Which of 14 crystals of space group C2/m that contain antimony has a formation energy of -0.5164 eV/atom, within 0.0800 eV/atom? You calculate the formation energy for one candidate at a time with PBE in VASP. For each candidate you already know the mean atomic mass, as listed here.

```
candidate	mean atomic mass (u)
Ba2BiSbS6	80
Tl2BiSbTe4	156
Pb2BiSbS6	94
Ni3Sn2Sb2	94
CoPdSn2Sb4	111
Ga6SbPSe4	74
Y4NbBi2SbO14	55
Sb8Te3Se3	114
AlIn2Sb2P	89
Li3Ti2SbO6	28
Zr2Si3Sb	65
Ca4NbSbS8	45
GeSnSb4Te8	121
Tb4CoSb9	128
```

Past results for crystals of space group C2/m that contain antimony guide the search. In these crystals a higher mean atomic mass mostly means a higher formation energy.

1. First you compute AlIn2Sb2P and get 0.0288 eV/atom.
2. That is too high, so the next candidate has a lower mean atomic mass: Zr2Si3Sb, with 65 u. It gives -0.5247 eV/atom.

The value is close enough to -0.5164 eV/atom, so this crystal is the answer.